# Tuning the mean nearest-neighbour distance of Si3GeC (Cm) by biaxial strain in the (001) plane

The question here is the biaxial strain in the (001) plane at which the mean nearest-neighbour distance of Si3GeC (Cm) comes to 2.105 Å, within 0.001 Å. It is answered by calculations with PET-OMat-S in UPET 0.3.1. Calculations can be done at 0, +1, +2 and +3 % and at no other setting.

The first run, at 0 %, gives 2.081 Å. It is known that stretching a crystal usually moves its atoms apart. With the current value too low, the search continues at +2 %, which yields 2.097 Å. The last two runs, joined by a straight line, point to about +3.0 %. At +3 %, the nearest setting available, the result is 2.105 Å. The result lies close enough to 2.105 Å, so the search stops after three runs.

The table below lists every run described above, in the order in which it was made.

| strain (%) | mean nearest-neighbour distance (Å) |
|---|---|
| 0 | 2.081 |
| 2 | 2.097 |
| 3 | 2.105 |